We sought the biaxial strain in the (001) plane at which the mean nearest-neighbour distance of PtS (P4_2/mmc) reaches 2.326 Å to within 0.001 Å, using r2SCAN calculations in VASP. Runs are available at -1.5, -0.75, 0, +0.75 and +1.5 % and at no other settings.

At 0 %, the initial run gave a value of 2.322 Å. The value obtained so far was too low. Since stretching a crystal usually moves its atoms apart, the next run used +1.5 %, which gave 2.330 Å. A linear estimate based on the last two runs places the target near +0.75 %. We therefore calculated at +0.75 %, the closest available setting, and obtained 2.326 Å. With this value inside the tolerance, the search was concluded.